Among 8 crystals of space group R3m that contain oxygen, we seek one whose longitudinal speed of sound is 5.048 km/s within 0.100 km/s, calculating candidates one by one with SevenNet-0 in SevenNet.

Earlier calculations give the mean nearest-neighbour distance of each candidate, listed in the table below.

| candidate | mean nearest-neighbour distance (Å) |
|---|---|
| ZrHfPb2O6 | 2.13 |
| ZrHfGe2O6 | 2.02 |
| ZrHfSn2O6 | 2.08 |
| LiMg2Co3O8 | 1.92 |
| MgAlInO4 | 1.96 |
| HfTiCO | 2.19 |
| MgAl3GaCdO8 | 1.96 |
| AlGaO3 | 1.91 |

The choice is guided by earlier results for crystals of space group R3m that contain oxygen: in these, a larger mean nearest-neighbour distance mostly comes with a lower longitudinal speed of sound.

The search opens with ZrHfSn2O6, at 4.659 km/s.

With the result below the target, the search moves to a smaller mean nearest-neighbour distance and takes ZrHfGe2O6 (2.02 Å), which gives 4.998 km/s.

This crystal is the one sought, which ends the search after two runs.